Setting the share of Si replaced by Pb to match a wanted lattice parameter c for Si3GeSn2 (P3m1)

Goal of this workflow: a lattice parameter c of 11.509 Å (within 0.060 Å) for Si3GeSn2 (P3m1), reached by adjusting the share of Si replaced by Pb. Each run is a PET-OMat-S calculation in UPET 0.3.1. Only the following settings are available for runs: 0, 33.3, 66.7 and 100 %.

The first run, at 66.7 %, gives 11.323 Å. We are below the target, but one run does not give us a slope. At 0 %, the next run gives 10.246 Å.

Wrong direction. On the other side, at 100 %, the run gives 11.627 Å. No available setting meets the target. Neighbouring settings 66.7 % and 100 % bracket 11.509 Å, yet both results fall outside the tolerance. Of the two, 100 % comes closest at 11.627 Å, and linear interpolation puts the target near 87 %.